For Al3As2P (Imm2), we look for the strain along [100] under uniaxial stress that brings the volume per atom to 21.65 Å³, within 0.02 Å³. Each setting is calculated with GFN1-xTB, using tblite. The available settings are -1, 0, +1 and +2 %. Runs at other values are not possible.

A first calculation at 0 % gives 21.50 Å³. Current value: too low. Because stretching a crystal usually gives it more volume, the search moves toward +1 %. Result: 21.59 Å³. A straight line through the last two runs reaches the target at about +1.7 %. The nearest available setting is +2 %, which gives 21.68 Å³. The best that the available settings offer is +2 %, with 21.68 Å³, and that is still outside the tolerance. The target 21.65 Å³ lies between the results for the neighbouring settings +1 % and +2 %. A straight line through those two results crosses the target at about +1.7 %.

The table below lists all runs described above, in the order in which they were made.

| strain (%) | volume per atom (Å³) |
|---|---|
| 0 | 21.50 |
| 1 | 21.59 |
| 2 | 21.68 |